Tuning the volume per atom of TiSi2 (Fddd) through the pressure

We want the pressure at which TiSi2 (Fddd) has a volume per atom of 13.16 Å³, give or take 0.06 Å³. To find it we run PBEsol calculations with VASP 6.6.1. We're limited here, because the only settings available for a run are 0, 4, 8, 12 and 16 GPa.

Our opening run at 0 GPa yields 13.79 Å³.

The value so far is too high, and since pressure lowers the volume per atom, the next setting to try is 8 GPa, which gives 13.14 Å³.

At 8 GPa the result is 13.14 Å³, close enough to 13.16 Å³, and the search ends after two runs.